This study searches for the share of N replaced by P that brings the density of ScGaN2 (P4/mmm) to 4.2 g/cm³, to within 0.1 g/cm³, using PBE calculations in VASP 6.6.1. Runs can be performed at 0, 25, 50, 75 and 100 %, and at no settings in between.

We start at 50 %, where the calculation yields 4.4 g/cm³. The first value lies above the target, but with only one point the direction is unclear. A second run at 0 % gives 5.5 g/cm³. The result moved away from the target, and the search turns to 100 %, on the opposite side, which yields 4.0 g/cm³. According to a straight line through the previous two runs, the target lies at about 87 %. At 75 %, the setting closest to this, the calculation gives 4.2 g/cm³. Since this falls within the tolerance, the search is finished.

Each run mentioned above appears in the table that follows, in the order in which it was performed.

```
share replaced (%)  density (g/cm³)
50                              4.4
0                               5.5
100                             4.0
75                              4.2
```